The question is which biaxial strain in the (0001) plane gives BiFeO3 (R3c) a mean nearest-neighbour distance of 2.0081 Å, allowing 0.0008 Å. It is settled by PBEsol calculations in VASP 6.6.1. Runs exist for -1.5, -0.75, 0, +0.75 and +1.5 % only.

Starting at 0 % yields 2.0107 Å.
At this point the value is too high. From physics, stretching a crystal usually moves its atoms apart, so −1.5 % comes next, with a result of 2.0023 Å.
On a straight line through the previous two results the target falls at about −0.46 %. Running at −0.75 %, the nearest setting, gives 2.0065 Å.
The search ends without a match. The target of 2.0081 Å falls between the results for −0.75 % and 0 %, two neighbouring settings, and neither is within the tolerance. −0.75 % is closer, with 2.0065 Å, and a straight line between the results meets the target at about −0.46 %.